Control of the mean nearest-neighbour distance of InSb (zinc blende) by biaxial strain in the (110) plane

At which biaxial strain in the (110) plane does the mean nearest-neighbour distance of InSb (zinc blende) reach 2.791 Å, within 0.001 Å? We answer this with LDA calculations in SIESTA 5.4.2. The accessible settings are restricted to -1, 0, +1 and +2 %.

A first calculation at +1 % yields 2.813 Å. Because stretching a crystal usually moves its atoms apart, a value that is too high points to 0 %. It gives 2.806 Å. The step went the right way but not far enough, so -1 % follows. It gives 2.790 Å. This is within tolerance of the target, and no further runs are needed.